### Selecting crystals of space group P2/m that contain molybdenum by their bulk modulus

We sought the crystal among 15 crystals of space group P2/m that contain molybdenum whose bulk modulus is 197.86 GPa, within 5.00 GPa. The bulk modulus was calculated for one candidate at a time with PET-MAD-S 1.6 in UPET.

The table below lists the mean nearest-neighbour distance of each candidate, taken from earlier calculations.

\begin{tabular}{lr}
\hline
candidate & mean nearest-neighbour distance (Å) \\
\hline
WMo3N4 & 2.1700 \\
Hf3Mo3CN5 & 2.1555 \\
ZrMo3N4 & 2.1873 \\
NbMo3N4 & 2.1823 \\
VMo3N4 & 2.1266 \\
NbW2MoSi8 & 2.6010 \\
TaRe2Mo & 2.7131 \\
ZrNbMo2 & 2.8155 \\
Ta2WMoCN & 2.1321 \\
AgMo3 & 2.6278 \\
MgNbMo2 & 2.6856 \\
ScNbMo2 & 2.7835 \\
ZrWMo2N4 & 2.1854 \\
NbVMo2O8 & 1.9616 \\
W3MoSi8 & 2.5866 \\
\hline
\end{tabular}

In earlier results for crystals of space group P2/m that contain molybdenum, crystals whose mean nearest-neighbour distance is larger mostly have a lower bulk modulus. We rely on this trend when selecting candidates.

ZrMo3N4 was calculated first and gave a bulk modulus of 277.71 GPa. To lower the result, the next candidate needed a larger mean nearest-neighbour distance. AgMo3, with 2.6278 Å, gave 197.39 GPa. It is therefore the crystal that was looked for. The search required two runs.